The question for this entry: at which share of Se replaced by S does the lattice parameter a of Ga4Te3Se (P3m1) reach 3.9566 Å, within 0.0020 Å? We answer it with PET-MAD-S 1.6+D3(BJ) calculations in UPET 0.3.1. Runs are possible only at 0, 33.3, 66.7 and 100 %.

At 0 % the result is 3.9919 Å. The first run sat at one end of the available range and came out too high, so only settings on one side remain. The next run uses 33.3 % and gives 3.9793 Å. From the last two runs, a straight line predicts the target at roughly 93 %. The nearest setting on offer is 100 %. It yields 3.9562 Å. Target reached: 100 % gives 3.9562 Å, close enough to 3.9566 Å.